Target: a density of states near the Fermi level of 0.426 states/eV per atom, within 0.020 states/eV per atom, for one of 9 crystals of space group P4mm. Calculations are done one at a time with PBE in CP2K. The crystal structures were relaxed beforehand with rev-vdW-DF2. The mean atomic mass, already known, is listed for each candidate:

```
candidate  mean atomic mass (u)
ZnCu3S4                    48.0
CdSnSe2                    97.3
GeSnTe2                   111.6
CdCu3S4                    53.9
CuSn3O4                    60.5
W4PCl                     133.6
W4PI                      148.9
W4PBr                     141.0
MgCu3S4                    42.9
```

Among crystals of space group P4mm, a higher mean atomic mass mostly goes with a higher density of states near the Fermi level, according to earlier results. The choice follows this.

The first calculation, for W4PBr, gives 0.657 states/eV per atom.

The result is above target. Next comes CdSnSe2, whose mean atomic mass is lower at 97.3 u, and it gives 0.208 states/eV per atom.

Linear estimate: target at a mean atomic mass near 118.5 u. Of the remaining candidates, GeSnTe2 at 111.6 u comes closest. Result: 0.438 states/eV per atom.

That matches. Search done after three runs.